### The mean nearest-neighbour distance across crystals of space group P-6 and the search for a match

We searched 11 crystals of space group P-6 for a mean nearest-neighbour distance of 2.093 Å (within 0.030 Å). The mean nearest-neighbour distance of each candidate was computed in turn with PET-OMAD-S in UPET.

The mean atomic mass of each candidate is already available, as the following table shows.

| candidate | mean atomic mass (u) |
|---|---|
| Ta3VW2C6 | 86.13 |
| Pt6Si2Ge | 144.36 |
| NbVC2 | 41.97 |
| TaVN2 | 64.98 |
| TaWC2 | 97.20 |
| Hf3Sn3N8 | 71.69 |
| Hf3Ge3N8 | 61.82 |
| NbV2N3 | 39.47 |
| Ba2CuTe3 | 120.17 |
| V3Ga3N8 | 33.86 |
| Y3AgTeSeS3 | 75.26 |

For crystals of space group P-6, earlier results indicate that the mean nearest-neighbour distance is mostly larger where the mean atomic mass is higher. We rely on this when choosing candidates. The search starts with Ba2CuTe3, which gives 2.783 Å. This is too high, so we turn to a crystal with a lower mean atomic mass: NbVC2, whose mean atomic mass is 41.97 u. It gives 2.014 Å. The result falls short of the target, which points to a higher mean atomic mass. We therefore take Hf3Ge3N8 (61.82 u) and obtain 1.902 Å. Against expectation, the value for Hf3Ge3N8 moved away from the target, so the mean atomic mass is only part of the picture. We continue nonetheless. Being below the target, this calls for a candidate with a higher mean atomic mass. Ta3VW2C6, at 86.13 u, gives 2.103 Å. That result lies within the tolerance, which makes this crystal the one sought. The search took four runs in total.